Finding the biaxial strain in the (100) plane that gives Si2SnO6 (C2/c) a target in-plane stress

The question is which biaxial strain in the (100) plane brings the in-plane stress of Si2SnO6 (C2/c) to -1.3 GPa within 0.3 GPa. I calculate this with rigid-ion Morse in LAMMPS. Only the settings -1, -0.5, +0.5 and +1 % can be calculated here.

The first run, at +0.5 %, gives 1.4 GPa. The last result was too high. Since more stretching needs more tensile stress, the target lies toward -1 %, and that run gave -2.7 GPa. From a straight line through the last two points, the target should lie at about -0.49 %. The closest setting I can use is -0.5 %, and it gives -1.4 GPa. That is close enough to the target of -1.3 GPa, and the search ends here.